Among 11 crystals of space group R-3m that contain platinum, the search looks for a Debye temperature of 246.9 K, within 2.0 K. Each candidate is calculated in turn with EAM in LAMMPS 22 Jul 2025. The mean atomic mass of each candidate is already known:

| candidate | mean atomic mass (u) |
|---|---|
| CoNiPt2 | 126.95 |
| AgPt | 151.48 |
| Cu4Pt | 89.85 |
| CoPt | 127.01 |
| FeNi2Pt2 | 112.68 |
| Al2Co5Pt | 67.96 |
| Pt | 195.08 |
| Al2Ni5Pt | 67.81 |
| Ag5Pt3 | 140.57 |
| NiCu2Pt | 95.22 |
| Fe2NiPt | 91.37 |

Earlier results for crystals of space group R-3m that contain platinum show that those with a higher mean atomic mass mostly have a lower Debye temperature. This guides the choice here.

Calculated first, CoPt has a Debye temperature of 290.3 K. Too high, so next is Ag5Pt3, with its higher mean atomic mass (140.57 u). It comes out at 250.0 K. A straight line through the last two results puts the target at a mean atomic mass of about 141.61 u. Of those left, AgPt comes nearest (151.48 u) and gives 247.8 K. This is the crystal the search was for, and no further candidate is checked.